**Crystals that contain mercury with a given mean nearest-neighbour distance**

The mean nearest-neighbour distance of 11 crystals that contain mercury is calculated one by one with PBEsol in SIESTA until one comes to 2.75 Å within 0.03 Å. Candidates listed with their known mean atomic mass:

| candidate | structure | mean atomic mass (u) |
|---|---|---|
| ZnHg2PbTe4 | Pmm2 | 148.0 |
| Ba2CuHgO4 | P4/mmm | 75.3 |
| MnHgTe2 | R3m | 127.7 |
| Zn2Hg3Te4Se | Cm | 132.2 |
| TiHgPt2 | Heusler | 159.7 |
| Hg4TeS3 | P3m1 | 128.3 |
| Ga2HgS4 | P1 | 66.9 |
| ZnHgF3 | R-3c | 64.6 |
| Cd2HgCl6 | Immm | 70.9 |
| Zn4Hg4Te5S3 | P3m1 | 112.4 |
| Mg3HgTe2Se2 | Pmmm | 85.8 |

Earlier results for crystals that contain mercury show that those with a higher mean atomic mass mostly have a larger mean nearest-neighbour distance. This trend guides the choice of candidates, and it applies only to crystals that contain mercury.

First candidate: Ba2CuHgO4, giving 2.15 Å. Too low: the search moves to a higher mean atomic mass, choosing TiHgPt2 (159.7 u). The result is 2.76 Å. The value lies within the tolerance, so this crystal is the answer to the search.